The question is which strain along [001] under uniaxial stress gives FeCoNi (P2/m) a density of 8.654 g/cm³, to within 0.007 g/cm³, and it is answered by PBE calculations in VASP. Here the available settings are -1.6, -0.8, 0, +0.8 and +1.6 %, and results exist for no others.

The search opens with a run at 0 %, which gives 8.596 g/cm³. As the value we have is too low, we use the fact that stretching a crystal usually lowers its density to decide where to go next. This points to -0.8 %, for which the calculation gives 8.632 g/cm³. Taking the last two runs as points on a straight line puts the target at roughly -1.29 %. Running at -1.6 %, as near to that as the settings allow, gives 8.668 g/cm³. The target of 8.654 g/cm³ lies between the results for -1.6 % and -0.8 %, which are neighbouring settings, yet neither result is within the tolerance. The closer of the two is -1.6 %, with 8.668 g/cm³, and a straight line between the two results reaches the target at about -1.29 %.